# Setting the density of LuScTa2O8 (P2) by varying the biaxial strain in the (100) plane

The density of LuScTa2O8 (P2) depends on the biaxial strain in the (100) plane. Runs with r2SCAN in VASP are used to find where it comes to 8.170 g/cm³, within 0.009 g/cm³. Runs can only be done at -0.75, 0, +0.75 and +1.5 %. Nothing in between is available.

At 0 %, the first calculation yields 8.103 g/cm³.

We know that stretching a crystal usually lowers its density. With the value so far too low, the next setting to try is −0.75 %. It gives 8.168 g/cm³. This meets the tolerance, which ends the search after two runs.